Question: at which pressure does the volume per atom of InAuI4 (C2/m) reach 31.89 Å³, within 0.20 Å³? Calculations with PBE+D3(BJ) in VASP are used to find out. Runs can be done only at 0, 1, 2, 3 and 4 GPa.

Beginning with 0 GPa, the value comes out at 34.87 Å³.

Current value too high. As pressure lowers the volume per atom, 1 GPa is the setting to try now. It gives 33.16 Å³.

A straight line through the last two runs reaches the target at about 1.7 GPa. The nearest available setting is 2 GPa, which gives 32.00 Å³.

This meets the target of 31.89 Å³. Search ends.